Candidates: 11 crystals of space group I-42m. Target: a band gap of 2.7 eV, within 0.1 eV. Method r2SCAN+D3(BJ), code unnamed, one candidate per run. Known values of mean atomic mass for the candidates:

```
candidate   mean atomic mass (u)
Al4GeSb2Te                  69.0
Ag2HgGeSe4                 100.6
Zn2AlAgSe4                  72.7
LaAl2BiO6                   49.8
Cu2ZnSnSe4                  78.4
Ga4GeSb2Te                  90.3
MgCu2SiS4                   38.5
Zn2InCuS4                   54.7
SiGe3S8                     41.9
Ca2AlAgS4                   42.9
SrCaTi2O6                   31.9
```

Trend from earlier results, limited to crystals of space group I-42m: higher mean atomic mass, mostly smaller band gap. Candidates are picked accordingly.

Starting with Zn2InCuS4 gives a band gap of 1.3 eV.

Since the value is below the target, a candidate with a lower mean atomic mass follows: MgCu2SiS4, at 38.5 u. Result: 2.2 eV.

The value is below the target, so SrCaTi2O6 comes next. Its mean atomic mass, 31.9 u, is lower, and its result is 2.6 eV.

It matches the target of 2.7 eV. Search complete after three runs.